The aim is to find the share of Si replaced by Al at which the lattice parameter a of CoSi (P2_13) comes to 4.469 Å, within 0.008 Å. Calculations with PBEsol in the unnamed code are used for this. The runs are restricted to the settings 0, 37.5, 50, 75 and 100 %. Intermediate values cannot be computed.

A first run is made at 37.5 %. It gives 4.447 Å.

Too low. With one run only, the direction is unclear, and a second run at 75 % is made. It yields 4.503 Å.

From a straight line through the last two points, about 52 % is expected to meet the target. The nearest setting is 50 %, and it gives 4.468 Å.

The result lies within the tolerance of the target value, so the search is complete after three runs.